# Searching among crystals of four elements for a chosen refractive index at 589 nm with excitons

Using VASP with HSE06+BSE, we calculate the refractive index at 589 nm with excitons of 9 crystals of four elements one at a time, until one reaches 2.350 within 0.020. The crystal structures used here had been relaxed beforehand with HSE06. We already know the mean atomic mass of each crystal, and the table gives these values.

```
candidate   structure  mean atomic mass (u)
LiAgB2O4          I-4                    25
Y2ScAlO6         C2/m                    35
ScAlGa2O6        C2/m                    31
LaYSi2O7         C2/c                    36
Sr2TaAlO6      P4/mmm                    48
BaHf2PbO6        Imm2                    80
Ba3Zr2TiO9      P-3m1                    52
Lu2ScAlO6        C2/m                    52
Sc2InCu3O6       C2/m                    41
```

Earlier results for crystals of four elements show that those with a higher mean atomic mass mostly have a higher refractive index at 589 nm with excitons. We use this to guide the choice of candidates.

The first candidate is ScAlGa2O6, and its refractive index at 589 nm with excitons comes out as 2.074.

That lies below the target, so we look for a higher mean atomic mass. The choice is Ba3Zr2TiO9, whose mean atomic mass is 52 u, and the result is 2.343.

The result lies within the tolerance, which makes this the crystal sought. No further candidates need to be checked.